Among 11 crystals that contain boron, find one with a band gap of 5.7 eV (tolerance 0.1 eV). Calculations: PBE0 in the unnamed code, one candidate per run. Geometries come from an earlier relaxation with PBE. For all candidates the mean atomic mass is known already:

<table>
<tr><th>candidate</th><th>mean atomic mass (u)</th></tr>
<tr><td>BN (zinc blende)</td><td>12.41</td></tr>
<tr><td>Sc3BN4 (R-3m)</td><td>25.21</td></tr>
<tr><td>BAs (zinc blende)</td><td>42.87</td></tr>
<tr><td>Al3Ga2BN6 (Cm)</td><td>26.27</td></tr>
<tr><td>Al3In2BN6 (Cm)</td><td>33.79</td></tr>
<tr><td>AlBN2 (P-4m2)</td><td>16.45</td></tr>
<tr><td>Y2Al3BN6 (Cm)</td><td>29.47</td></tr>
<tr><td>AlIn2BN4 (Cm)</td><td>40.43</td></tr>
<tr><td>Sc2Al3BN6 (Cm)</td><td>22.14</td></tr>
<tr><td>AlB3N4 (P-43m)</td><td>14.43</td></tr>
<tr><td>Al3BN4 (P-43m)</td><td>18.47</td></tr>
</table>

Going by past results for crystals that contain boron, those with a higher mean atomic mass mostly show a smaller band gap, and the candidate is chosen accordingly.

Sc3BN4 goes first and gives a band gap of 1.8 eV. Fell short. Next, BN, whose mean atomic mass is lower at 12.41 u, gives 6.5 eV. A linear estimate from the last two points gives a mean atomic mass of about 14.59 u. AlB3N4 (14.43 u) is nearest and gives 5.7 eV. This crystal fits, so the search stops.